TaVN2 (P-6m2): reaching a target density by varying the pressure

This entry searches for the pressure at which TaVN2 (P-6m2) has a density of 11.54 g/cm³, within 0.02 g/cm³. All runs use SCAN in VASP. Runs are available only at 0, 3, 6 and 12 GPa.

Run 1 at 0 GPa gives 11.17 g/cm³. Current value: too low. It is known that pressure raises the density. That points to 6 GPa, which gives 11.36 g/cm³.

The last two runs, joined by a straight line, point to about 11.7 GPa. The closest available setting is 12 GPa, which gives 11.53 g/cm³. Result: 12 GPa, with 11.53 g/cm³. This meets the target.